Finding the strain along [010] under uniaxial stress at which Hf2VC3 (C2/m) reaches a target transverse strain

For Hf2VC3 (C2/m), we look for the strain along [010] under uniaxial stress that gives a transverse strain of −0.47 % within 0.05 %. Each run is a calculation with PET-OMAD-S in UPET. Only the settings -2, -1, +1 and +2 % can be used in the calculations.

The run at −2 % serves as a starting point and gives 0.47 %. Because the current value is too high and a crystal that is stretched in one direction usually shrinks across it, the setting is moved accordingly. The run at +1 % gives −0.23 %. The last two runs suggest, by a linear estimate, a setting of about +2.0 %. The closest one available is +2 %, and it yields −0.45 %. At +2 % the value of −0.45 % is close enough to the target, and the search is complete.